# Finding the pressure that gives TiS2 (I-42d) the volume per atom we want

Suppose we want the volume per atom of TiS2 (I-42d) to be 22.33 Å³, give or take 0.08 Å³. What pressure is needed? Calculations with PET-OMat-S+D3(BJ), using UPET 0.3.1, will tell us. Only the following settings are available for the runs: 0, 0.5, 1 and 1.5 GPa.

At 0 GPa, the first run comes out at 23.41 Å³. So far the value is too high. Since pressure lowers the volume per atom, the next setting to try is 1 GPa, which gives 22.49 Å³. The last step went the right way but not far enough, so we go further, to 1.5 GPa. This gives 22.08 Å³. The settings 1 GPa and 1.5 GPa are neighbours, and the target of 22.33 Å³ lies between their results, but neither result is within the tolerance. The closest is 1 GPa, with 22.49 Å³. A straight line between the two results would reach the target at about 1.20 GPa.